Finding the biaxial strain in the (0001) plane that gives Bi2Te (P-3m1) a chosen density

The target is a density of 8.36 g/cm³ for Bi2Te (P-3m1), with a tolerance of 0.01 g/cm³. Runs with SevenNet-l3i5 in SevenNet are made at different values of the biaxial strain in the (0001) plane until it is met. The accessible settings are limited to -0.75, 0, +0.75 and +1.5 %.

The search begins at 0 %, which yields 8.41 g/cm³.
So far the value is too high. The relevant fact is that stretching a crystal usually lowers its density. Accordingly, +0.75 % is tried next. Its result is 8.36 g/cm³.
This meets the target of 8.36 g/cm³ within the tolerance. Two runs were needed in total.